### Adjusting biaxial strain in the (001) plane to reach a target volume per atom in CoNi7 (Fm-3m)

For CoNi7 (Fm-3m), the biaxial strain in the (001) plane is varied until the volume per atom comes to 10.858 Å³ within 0.007 Å³, with each run calculated by MEAM in LAMMPS. For now, the runs are limited to the settings -1.5, -1, -0.5 and 0 %.

At 0 %, the first result is 10.952 Å³. The value so far is too high. Because stretching a crystal usually gives it more volume, the next run uses -0.5 %, which gives 10.905 Å³.

The linear estimate through the last two points is about -1.00 %. At -1 %, the nearest setting available, the result is 10.857 Å³. That is close enough to 10.858 Å³, and the search stops after three runs.